The question here is which share of Si replaced by Ge gives Si3N4 (P6_3/m) a lattice parameter a of 7.92 Å, within 0.02 Å. I calculated it with MACE-MPA-0 in MACE. I have 0, 16.7, 66.7, 83.3 and 100 % to choose from when setting up runs, and nothing in between.

First run: 100 %, result 8.10 Å. Since the starting setting was already an extreme one and the result was too high, I could only move in one direction. The next run, with 83.3 %, gives 8.02 Å. A straight line through the last two runs reaches the target at about 62 %. The nearest setting available is 66.7 %, which gives 7.93 Å. The target of 7.92 Å is met within the tolerance, and the search stops.

All runs mentioned so far, in the order I made them:

```
share replaced (%)  a (Å)
100                  8.10
83.3                 8.02
66.7                 7.93
```